Selection by formation energy within a set of crystals that contain aluminium

Using PBE in VASP, we calculated the formation energy for one candidate at a time in order to find which of 15 crystals that contain aluminium reaches -0.49 eV/atom within 0.10 eV/atom.

The mean atomic mass, which is already known for every candidate, is listed below.

| candidate | structure | mean atomic mass (u) |
|---|---|---|
| AlGa5Sb6 | Cm | 92 |
| AlGa2In2Sb5 | R3m | 100 |
| AlWN2 | Cm | 60 |
| Al4Co2WMo | Pmm2 | 63 |
| AlNiCuIr | R3m | 85 |
| ScAl2BiO6 | R32 | 40 |
| Al2CoRu | Heusler | 53 |
| Sc2TiAlO6 | R32 | 26 |
| AlGaSbP | Pmm2 | 62 |
| AlIn6 | C2/m | 102 |
| NaAlGaAgO4 | P-3m1 | 36 |
| CrAl12Fe | Amm2 | 31 |
| HoCr6Al6 | Immm | 49 |
| AlFe2Co3 | P4/mmm | 53 |
| Al4As3P | Pmm2 | 45 |

The selection relied on a trend seen in earlier results for crystals that contain aluminium, in which a higher mean atomic mass usually accompanies a higher formation energy. We began with AlGaSbP, for which the formation energy was calculated to be -0.27 eV/atom. To lower the value, a candidate with a lower mean atomic mass was selected. AlFe2Co3, with 53 u, gave -0.24 eV/atom. Contrary to the rule of thumb, the value for AlFe2Co3 lies further from the target, so the mean atomic mass is not all that matters. The search was continued. Since the value was too high, Al4As3P was calculated next, its mean atomic mass of 45 u being lower. The result was -0.52 eV/atom. This crystal thus satisfies the target of -0.49 eV/atom and concludes the search.